At which pressure would the static permittivity of GeO2 (rutile) come to 12.44, within 0.07? We answered this with PBEsol runs in VASP 6.6.1. The available runs covered 0, 3, 6, 9 and 12 GPa and no other settings.

We started at 0 GPa, which gave 13.94. Because the first run, at an extreme setting, already gave a value that was too high, the search could only move in one direction. 3 GPa came next and gave 13.45. A straight line through the last two runs reached the target at about 9.2 GPa. The nearest available setting was 9 GPa, which gave 12.73. Following a straight line through the previous two runs to about 11.4 GPa, we ran at the nearest setting, 12 GPa, and obtained 12.45. This met the target of 12.44 within the tolerance after four runs in total.

The table below lists all runs described above, in the order in which they were made.

\begin{tabular}{lr}
\hline
pressure (GPa) & static relative permittivity \\
\hline
0 & 13.94 \\
3 & 13.45 \\
9 & 12.73 \\
12 & 12.45 \\
\hline
\end{tabular}